# Search among crystals that contain titanium for a given density

Which of 11 crystals that contain titanium has a density of 7.2 g/cm³, within 0.2 g/cm³? The density is calculated for one candidate at a time with PET-OMat-S in UPET 0.3.1. The candidates and their known mean atomic masses are listed here.

```
candidate            mean atomic mass (u)
Ti3Cr2MoN6 (P-6)                       36
Hf2TiC3 (I4/mmm)                       73
TiSiSnC (Pmm2)                         52
TiMoN2 (C2)                            43
ZrHf3Ti2N6 (C2/m)                      67
ZrTiWC2 (R3m)                          69
TiBiO3 (R3m)                           61
KLaTi2Se6 (P4/mmm)                     75
TiZnCu2Se2S2 (Ama2)                    58
LiTiS2 (R-3m)                          30
TiNbVN3 (P-6m2)                        39
```

In earlier results for crystals that contain titanium, those with a higher mean atomic mass have mostly shown a higher density. The search makes use of this.

The first candidate is TiNbVN3, with a density of 6.6 g/cm³. The result falls short of the target. The next candidate is therefore TiMoN2, whose mean atomic mass is higher at 43 u, and it yields 7.2 g/cm³. The result falls within the tolerance of the target, so this is the crystal being sought.